I want to find the thickness of a film with (110) faces at which W (bcc) has a density of states near the Fermi level of 0.65 states/eV per atom, within 0.01 states/eV per atom. For this, I run r2SCAN calculations in VASP. For the structures, I used those obtained earlier by relaxation with PBEsol. I can run the calculations only at the following settings: 6.7, 8.9, 11.2 and 13.4 Å.

I start at 6.7 Å. The result is 0.78 states/eV per atom. 8.9 Å is my second choice: the first run sat at one end of the available settings and returned a value that was too high, so the remaining options all lie on one side. The run with 8.9 Å gives 0.65 states/eV per atom. This is close enough to 0.65 states/eV per atom, so no further run is needed.